# TaNbAl6 (Cmmm): the biaxial strain in the (010) plane that gives a wanted volume per atom

Using the unnamed code and PBEsol, we sought the biaxial strain in the (010) plane at which the volume per atom of TaNbAl6 (Cmmm) comes to 15.23 Å³, with a tolerance of 0.03 Å³. Runs are available only at -2.25, -1.5, -0.75 and 0 %.

At 0 %, the starting value is 15.62 Å³. The current value is too high. Stretching a crystal usually gives it more volume, so −1.5 % is the next choice, and it gives 15.24 Å³. The result is within tolerance, which ends the search after two runs.